# Finding the share of Zn replaced by Mg at which Zn3CdTe4 (Pm) reaches a target lattice parameter b

Here is how I found the share of Zn replaced by Mg at which Zn3CdTe4 (Pm) has a lattice parameter b of 4.4883 Å, to within 0.0100 Å. All runs were done with PBEsol in the unnamed plane-wave code. I should add that I can only run the calculations at 0, 33.3, 66.7 and 100 % and at nothing in between.

To begin with I tried 0 %, which gave 4.3450 Å. With the first run at the very end of the range and its value too low, there was just one direction left to go. 66.7 % came next and gave 4.4817 Å. Since this lies within the tolerance, the search was complete after two runs.